Goal: the biaxial strain in the (0001) plane at which LiNbO3 (R-3c) has an in-plane stress of -10.7 GPa, within 0.9 GPa. Calculations with LDA in VASP. Settings other than -3, -1.5, +1.5 and +3 % cannot be run.

Run 1, at +3 %, gives 7.8 GPa. The result so far is too high, and more stretching needs more tensile stress. -1.5 % is therefore next and gives -4.8 GPa. The last two points, joined by a straight line, give about -3.6 %. Closest available is -3 %, giving -10.2 GPa. This is within tolerance, and the search ends after three runs.